The minimum direct gap of HgCdTe2 (P3m1) as a function of thickness of a film with (11-20) faces

For HgCdTe2 (P3m1), we seek the thickness of a film with (11-20) faces at which the minimum direct gap comes to 1.182 eV within 0.050 eV, using PBE+D3 calculations in CP2K 2026.2. Calculations are available only at 4.6, 6.9, 9.2 and 11.5 Å, so the answer must be chosen from these settings.

Starting at 6.9 Å gives 1.421 eV. The value is too high so far, and the direction of change is not yet known, so 4.6 Å is tried next. The result is 1.938 eV. After the step in the wrong direction, the search reverses and continues at 9.2 Å with a result of 1.187 eV. This meets the target of 1.182 eV within the tolerance, and no further runs are needed.